## Adjusting the biaxial strain in its plane to set the film height of ZrHfS4 (single layer)

The aim was to find the biaxial strain in its plane that brings the film height of ZrHfS4 (single layer) to 2.94 Å, within a tolerance of 0.01 Å, on the basis of PBEsol calculations carried out in GPAW. Runs can be carried out only at -1, 0, +1 and +2 %, with no intermediate settings.

The search starts at 0 % with a result of 2.91 Å. This falls below the target, so a second run at +2 % was needed to see which way to proceed, and it gives 2.84 Å. According to a linear estimate from the last two runs, the target is reached at about -0.9 %. At -1 %, the closest available setting, we find 2.94 Å. The run at -1 % gives 2.94 Å and thus meets the target, which completes the search after three runs.